### Screening crystals of space group C2/m that contain sulfur for a chosen density

Target: a density of 4.269 g/cm³ (tolerance 0.100 g/cm³) among 11 crystals of space group C2/m that contain sulfur. I run PET-OMat-S+D3(BJ) in UPET on one candidate after another.

The mean atomic mass of each candidate, known before the search:

```
candidate,mean atomic mass (u)
HfSeS,97
Sb6Te8S,119
TiSn2S6,53
Hf3Se2S4,91
Zr2Hf3S10,69
HfTiSn2S8,60
Ag2BiAsS4,78
Ga3SeS2,59
ZrSn2S6,58
Ag2BiPS4,73
Ag2BiSbS4,84
```

Among crystals of space group C2/m that contain sulfur, a higher mean atomic mass has mostly gone with a higher density in earlier results, so I let the mean atomic mass guide my choice.

For Ag2BiAsS4, the first candidate, the density is 6.545 g/cm³.

Too high, so next a crystal with a lower mean atomic mass: TiSn2S6, at 53 u. It gives 4.140 g/cm³.

Linear estimate: a mean atomic mass of about 54 u. Among the remaining crystals ZrSn2S6 comes closest at 58 u. It gives 4.283 g/cm³.

This is the crystal sought. Search finished after three runs.